This section searches 11 crystals that contain tin for a crystal with a shear modulus of 84 GPa, to within 3 GPa. Each candidate in turn is calculated in MACE with MACE-MPA-0. For every candidate the formation energy is already known from earlier calculations. The table below collects these values.

| candidate | formation energy (eV/atom) |
|---|---|
| NbSn3S8 (R-3m) | -0.511 |
| Mg8Si2GeSn (I4/mmm) | -0.167 |
| SnSiO4 (Pmmm) | -2.074 |
| Si6GeSn2C3 (Cm) | 0.344 |
| ZrHf2SnO8 (P1) | -3.165 |
| Zr2TiSnO8 (C222) | -2.961 |
| AgAu2Sn3 (P-6m2) | -0.119 |
| SiGe5Sn4 (Imm2) | 0.071 |
| Ti4GaSn (P-3m1) | -0.367 |
| Ru4Si3Sn (R3) | -0.450 |
| Sr3Ru2SnO9 (P4/mmm) | -2.025 |

In the search that follows, one guide is the trend seen earlier for crystals that contain tin: where the formation energy is higher, the shear modulus is mostly lower. A first calculation, for Sr3Ru2SnO9, yields a shear modulus of 69 GPa. Since the value falls short of the target, the search moves to Zr2TiSnO8, whose formation energy of -2.961 eV/atom is lower. Its result is 38 GPa. Contrary to the rule of thumb, Zr2TiSnO8 lies further from the target than the previous candidate. The formation energy alone does not decide the outcome, and the search goes on. With the last value too low, ZrHf2SnO8 is taken next, as its formation energy (-3.165 eV/atom) is lower. The calculation yields 83 GPa. The crystal sought is therefore this one, found within the tolerance of the target after three runs.